### A search among films that contain chromium for a chosen surface energy

This search aimed to find, among 10 films that contain chromium, one whose surface energy came within 0.09 J/m² of 0.55 J/m². Each candidate was calculated in turn with SevenNet-l3i5 using SevenNet. For each candidate, the mean nearest-neighbour distance from earlier calculations is collected in the table below.

<table>
<tr><th>candidate</th><th>crystal structure</th><th>film</th><th>mean nearest-neighbour distance (Å)</th></tr>
<tr><td>CrNi3(11-20)</td><td>P-6m2</td><td>3.7 Å</td><td>2.3575</td></tr>
<tr><td>CrSb(11-20)</td><td>NiAs type</td><td>4.0 Å</td><td>2.6838</td></tr>
<tr><td>NaCrS2(11-20)</td><td>R-3m</td><td>7.1 Å</td><td>2.4205</td></tr>
<tr><td>CrNiTe2(010)</td><td>Imm2</td><td>11.4 Å</td><td>2.6335</td></tr>
<tr><td>CrMo3N4(10-10)</td><td>P-3m1</td><td>7.3 Å</td><td>2.0859</td></tr>
<tr><td>NbCr2WN2(100)</td><td>P4/nmm</td><td>4.5 Å</td><td>1.9542</td></tr>
<tr><td>CrWB2(010)</td><td>Amm2</td><td>4.5 Å</td><td>1.9838</td></tr>
<tr><td>NbCrC(100)</td><td>P4/nmm</td><td>4.6 Å</td><td>2.0113</td></tr>
<tr><td>Nb2CrCN2(001)</td><td>Immm</td><td>18.4 Å</td><td>2.0788</td></tr>
<tr><td>Cr2C(10-10)</td><td>P-3m1</td><td>7.3 Å</td><td>1.9460</td></tr>
</table>

Among films that contain chromium, earlier results had shown that a larger mean nearest-neighbour distance was mostly accompanied by a lower surface energy. I used this to choose the next candidate.

The search began with NbCr2WN2(100), which gave 2.54 J/m². Since the result was too high, the next candidate was chosen with a larger mean nearest-neighbour distance. This was NaCrS2(11-20) (2.4205 Å), which gave 0.61 J/m². This was the crystal that had been sought, and the search ended there.